The problem is to find the pressure at which the volume per atom of Ge11Sn5 (P3m1) reaches 25.366 Å³, within 0.060 Å³. Calculations with r2SCAN in VASP are used to answer it. Runs may be carried out at 0, 1, 2 and 3 GPa, and at no other settings.

Starting at 0 GPa, we obtain 26.556 Å³. Because pressure lowers the volume per atom, a result that is too high tells us on which side of the current setting to look. The next run uses 2 GPa and yields 25.729 Å³.

Drawing a straight line through the two most recent points, we expect the target at roughly 2.9 GPa. The closest setting we can use is 3 GPa. It gives 25.360 Å³. This agrees with the target within the tolerance, and the search concludes.

For reference, the table below lists every run described above, in the order in which it was made.

```
pressure (GPa),volume per atom (Å³)
0,26.556
2,25.729
3,25.360
```